## Identifying, among crystals that contain platinum, a crystal of given density of states near the Fermi level

This search looks for a crystal with a density of states near the Fermi level of 0.65 states/eV per atom, within 0.02 states/eV per atom, among 10 crystals that contain platinum. Each candidate is calculated separately with LDA as implemented in SIESTA.

The table below lists the mean nearest-neighbour distance of each candidate, taken from earlier calculations.

| candidate | structure | mean nearest-neighbour distance (Å) |
|---|---|---|
| Pd2PtIrSi4 | Pm | 2.4005 |
| PdPtTe2Se2 | P2/m | 2.5936 |
| PtTe | R-3m | 2.6188 |
| Al3NiPtRu | P4mm | 2.5219 |
| NiPtGe2 | P2_1/m | 2.3808 |
| Ni2PdPt | R3m | 2.4749 |
| AuPt | WC type | 2.7705 |
| PdPtIr2Si4 | Pm | 2.3950 |
| Al3NiPt | P3m1 | 2.4544 |
| SrPt2 | cubic Laves | 2.8766 |

For crystals that contain platinum, earlier results indicate that the density of states near the Fermi level is mostly higher where the mean nearest-neighbour distance is larger. This trend is used to select the next candidate.

Starting with PdPtIr2Si4, the calculated density of states near the Fermi level is 0.16 states/eV per atom. As the result lies below the target, PdPtTe2Se2 is chosen next for its larger mean nearest-neighbour distance of 2.5936 Å. It yields 0.42 states/eV per atom. Joining the two latest results by a straight line gives a mean nearest-neighbour distance of roughly 2.7693 Å for the target. Among those left, AuPt, with 2.7705 Å, lies nearest. Its result is 0.49 states/eV per atom. The result is too low. The next candidate therefore has a larger mean nearest-neighbour distance: SrPt2, at 2.8766 Å, which gives 0.66 states/eV per atom. The value is within the tolerance of the target, so this is the crystal that was looked for, and four runs were needed.